A search through crystals of two elements for a specific longitudinal speed of sound

The question is which of 10 crystals of two elements has a longitudinal speed of sound of 2.761 km/s, within 0.300 km/s. The longitudinal speed of sound is calculated with PBEsol+D3(BJ) in GPAW 26.7.0, one candidate at a time.

Previous calculations have already provided the volume per atom of all candidates, as shown here:

\begin{tabular}{lr}
\hline
candidate & volume per atom (Å³) \\
\hline
LiH (rock salt) & 7.48 \\
GaAs (wurtzite) & 22.37 \\
MgO (rock salt) & 9.13 \\
ZnO (rock salt) & 9.51 \\
Li2S (antifluorite) & 14.56 \\
SrHg (CsCl type) & 28.62 \\
BaHg (CsCl type) & 32.56 \\
Li2S (Pnma) & 13.42 \\
AlAs (wurtzite) & 22.35 \\
CaHg (CsCl type) & 24.49 \\
\hline
\end{tabular}

Earlier results for crystals of two elements show that those with a larger volume per atom mostly have a lower longitudinal speed of sound. That is a useful guide when choosing the next candidate.

The first candidate is ZnO, and its longitudinal speed of sound comes out at 6.521 km/s. We are above the target, so I chose AlAs, which has a larger volume per atom (22.35 Å³). The calculation gives 5.795 km/s. Too high. A larger volume per atom should help, so BaHg is next, with a volume per atom of 32.56 Å³, and it gives 2.586 km/s. So this crystal is the one, found after three runs.